Target: a work function of 4.04 eV for TiMoN2 (P-6m2), within 0.01 eV. The thickness of a film with (11-20) faces is varied in PBEsol runs with VASP. Settings are limited to 4.3, 5.7, 7.1 and 8.5 Å.

First run at 4.3 Å: 3.91 eV. The opening run took the outermost setting and fell short of the target. This leaves a single direction open. Moving to 7.1 Å gives 4.08 eV. Since the results at 4.3 Å and 7.1 Å bracket the target, 5.7 Å is tried next and gives 4.04 eV. The result is within tolerance, which ends the search after three runs.